## Crystals that contain potassium and their shear moduli: finding the one we needed

Among 13 crystals that contain potassium, we looked for a crystal whose shear modulus came to 62.36 GPa, to within 3.00 GPa, running SevenNet-l3i5+D3(BJ) in SevenNet for one candidate at a time. The table below gave the formation energy for every candidate, taken from earlier calculations.

| candidate | formation energy (eV/atom) |
|---|---|
| KNa3Se2 (P-4m2) | -1.0849 |
| KCdCClO3 (P-6m2) | -1.5565 |
| K3NaSe2 (P-4m2) | -1.1155 |
| KNaTa2O6 (P4/mmm) | -2.7107 |
| RbK2Ta3B2O12 (Amm2) | -2.6795 |
| KLiNbSbO6 (R3) | -2.0482 |
| KN3 (P4/mmm) | -0.2777 |
| CsKSI3Br3 (R3m) | -1.0080 |
| KLiTaNbO6 (R3) | -2.5675 |
| K2AgAuO4 (P-1) | -0.6893 |
| K4TaSbO6 (P3) | -1.9661 |
| KZr2AlO6 (Pmmm) | -2.8051 |
| KCdHCO3 (P-6m2) | -1.2234 |

We relied on a trend from earlier results for crystals that contain potassium: a higher formation energy mostly came with a lower shear modulus.

We started with KCdHCO3, which gave 15.10 GPa. The value was too low. Next came RbK2Ta3B2O12, a crystal with a lower formation energy (-2.6795 eV/atom), and it gave 61.76 GPa. This was the crystal we wanted, so we stopped there.